CeN (rock salt): the biaxial strain in the (111) plane at which a target Fermi velocity is reached

This page records a search for the biaxial strain in the (111) plane that gives CeN (rock salt) a Fermi velocity of 2.151 ×10⁵ m/s, within 0.010 ×10⁵ m/s. All runs were made with LDA in Elk. The crystal structures had been relaxed with r2SCAN before these calculations. Runs can be performed at the following settings only: -1, -0.5, 0, +0.5 and +1 %.

At 0 %, a value of 2.061 ×10⁵ m/s is found in the first run. The result is too low, and the direction cannot be told from a single run. At +1 %, 1.960 ×10⁵ m/s is then found.

The linear estimate from the last two runs is about −0.89 %. At −1 %, the closest setting available, 2.157 ×10⁵ m/s is obtained. This result is accepted, as it falls within the tolerance of the target. The search required three runs.

The table below lists every run described above, in the order in which it was performed.

<table>
<tr><th>strain (%)</th><th>mean Fermi velocity (×10⁵ m/s)</th></tr>
<tr><td>0</td><td>2.061</td></tr>
<tr><td>1</td><td>1.960</td></tr>
<tr><td>−1</td><td>2.157</td></tr>
</table>